Search among crystals that contain oxygen for a target minimum direct gap

The question is which of 12 crystals that contain oxygen has a minimum direct gap equal to 10.080 eV to within 0.200 eV. Candidates are calculated one after another with GLLB-SC, using GPAW 26.7.0. The geometries are those obtained from an earlier relaxation with PBEsol. Known values of mean atomic mass for all candidates:

| candidate | structure | mean atomic mass (u) |
|---|---|---|
| Ba4Bi2O | I4/mmm | 140.5 |
| Hf2TiO6 | I4/mmm | 55.6 |
| K2O | antifluorite | 31.4 |
| ScGaBi2O6 | R3 | 62.9 |
| TiO2 | I4_1/amd | 26.6 |
| ScGaO3 | P6_3/mmc | 32.5 |
| BaO | rock salt | 76.7 |
| SiO2 | P3_221 | 20.0 |
| Y2Si2O7 | C2/m | 31.5 |
| KTaO3 | cubic perovskite | 53.6 |
| ScAl2BiO6 | I-42m | 40.4 |
| Si3GeO8 | C2/m | 23.7 |

Selection rule, valid for crystals that contain oxygen: a higher mean atomic mass mostly indicates a smaller minimum direct gap, according to earlier results. Candidate 1: TiO2. Calculated minimum direct gap: 4.558 eV. Since the value falls short of the target, the search moves to a lower mean atomic mass. SiO2, at 20.0 u, gives 10.037 eV. This crystal meets the criterion, which concludes the search.